We seek the pressure at which the mean nearest-neighbour distance of ScN (rock salt) equals 2.230 Å to within 0.001 Å. The calculations use r2SCAN as implemented in the unnamed plane-wave code. Runs are limited to 0, 2, 4 and 6 GPa, and no intermediate settings are available.

A first calculation is made at 0 GPa and gives 2.249 Å. So far the value is too high. It is known that pressure usually brings the atoms closer together. The search therefore moves to 4 GPa, which gives 2.236 Å. A straight line through the last two runs reaches the target at about 5.8 GPa. The nearest available setting is 6 GPa, which gives 2.229 Å. With this, the target of 2.230 Å is met within the tolerance, and the search stops here.